Which of 11 crystals of space group I-4m2 that contain arsenic has a Young's modulus of 84.3 GPa, within 2.0 GPa? We calculate the Young's modulus for one candidate at a time. Each run uses PBEsol in the unnamed code. The volume per atom of each candidate was calculated earlier. The next table gives these values.

```
candidate    volume per atom (Å³)
Ga2AgAsSe2                  23.83
Al2InAs2P                   23.59
GaIn2As2N                   21.58
LuScAs2O8                   12.04
Ga2InAs3                    24.45
AlGa2In2As5                 24.78
Al2CuAsS2                   19.56
In2CuAsS2                   23.10
Al5As2P3                    21.38
In5As2P3                    26.48
AlIn4As3P2                  25.90
```

Earlier results for crystals of space group I-4m2 that contain arsenic show a trend. Those with a larger volume per atom mostly have a lower Young's modulus. We use this to choose the next candidate.

First comes In2CuAsS2. The calculated Young's modulus is 66.9 GPa.

We are below the target. Next is Al5As2P3, with a smaller volume per atom of 21.38 Å³. Its result is 109.9 GPa.

By a straight line through the last two results, we need a volume per atom of about 22.40 Å³. GaIn2As2N has 21.58 Å³, the nearest value left. Its result is 89.1 GPa.

Look at the range of volume per atom that the search points to. It runs from 21.58 Å³ to 23.10 Å³. This range follows from the results so far and from the rule that guided the search. None of the remaining candidates lies in it. Of all crystals tried in the three runs, GaIn2As2N came nearest, at 89.1 GPa. So the search ends without finding the wanted crystal.